At which thickness of a film with (311) faces does the mean nearest-neighbour distance of Al2Pt (antifluorite) hit 2.508 Å, within 0.005 Å? We find out by running PBEsol calculations in the unnamed plane-wave code. Keep in mind that the calculations can only be done at 3.6, 7.1, 10.7 and 14.2 Å.

We start at 10.7 Å and get 2.490 Å. This falls short of the target, but from one run the direction is unclear. A run at 14.2 Å gives 2.505 Å. The search ends here after two runs: 14.2 Å gives 2.505 Å, within tolerance of the target of 2.508 Å.